The question taken up next concerns Cd5SeS4 (Cm): which biaxial strain in the (010) plane gives it a mean nearest-neighbour distance of 2.554 Å, to within 0.001 Å? It is settled by calculations with Stillinger-Weber in LAMMPS 22 Jul 2025. Calculations are available at 0, +1, +2 and +3 % and at no other settings.

A first calculation is made at +3 % and returns 2.562 Å. With the current result too high, the next step follows from the fact that stretching a crystal usually moves its atoms apart. That step is +1 %, and its value is 2.546 Å. The linear estimate from the last two runs is about +2.0 %, and the nearest available setting, +2 %, yields 2.554 Å. The target of 2.554 Å is thereby met within the tolerance, after three runs in all.